The aim was to find the pressure at which the band gap of Zr3HfO8 (R-3m) reached 3.391 eV, within 0.004 eV. This was answered with PBE calculations in VASP 6.6.1. Runs were possible only at the following settings: 0, 2.5, 5 and 7.5 GPa.

The first run, at 0 GPa, gave 3.363 eV. With the first run already at the end of the available settings and its result too low, only one side was left to search. The run at 2.5 GPa followed and gave 3.391 eV. With this the target was reached within the tolerance. The search took two runs in total.